A search among crystals that contain niobium for a given formation energy: progress report

The question is which of 10 crystals that contain niobium has a formation energy of -0.89 eV/atom, within 0.10 eV/atom. We calculate the formation energy with PBE in VASP, one candidate at a time.

Below is the mean atomic mass of each candidate, which is available before any of the new calculations.

| candidate | structure | mean atomic mass (u) |
|---|---|---|
| Ta2NbAl9 | C2/m | 58.14 |
| Nb6Mn16Ge7 | Fm-3m | 67.06 |
| Nb2CN | Imma | 52.96 |
| LiNbSO | Imm2 | 36.98 |
| HfNbCr2N2 | P4mm | 67.23 |
| NbCr3N4 | P4/mmm | 38.12 |
| Hf4Nb5Fe4Sn | I4/mcm | 108.61 |
| CaSc2NbO6 | R32 | 31.89 |
| KNbO3 | cubic perovskite | 36.00 |
| NbCr2RuC2 | P4mm | 53.66 |

Among crystals that contain niobium, a higher mean atomic mass has mostly gone together with a higher formation energy in earlier results. That trend helps decide which candidate to try next.

1. A first run for LiNbSO yields -1.60 eV/atom.
2. The target lies higher, so we went to a crystal with a higher mean atomic mass: Nb2CN, at 52.96 u, which gives -0.83 eV/atom.

With this value inside the tolerance, the search is complete and this crystal is the answer.